At which isotropic strain does BeSe (zinc blende) attain a band gap of 2.50 eV, to within 0.01 eV? This was determined from LDA calculations performed with the unnamed code. Calculations are available only at the following settings: -3, -2, -1.5, -0.5, 0, +0.5, +1, +1.5, +2, +2.5 and +3 %.

At 0 %, the calculation gives 2.40 eV.

The result is too low. Because one run does not reveal the trend, a further calculation at -2 % was carried out, giving 2.26 eV.

Drawing a straight line through the two most recent runs gives an estimate of about +1.43 %. The nearest setting available is +1.5 %, which yields 2.50 eV.

This lies within the tolerance of the target value, and the search therefore stops here.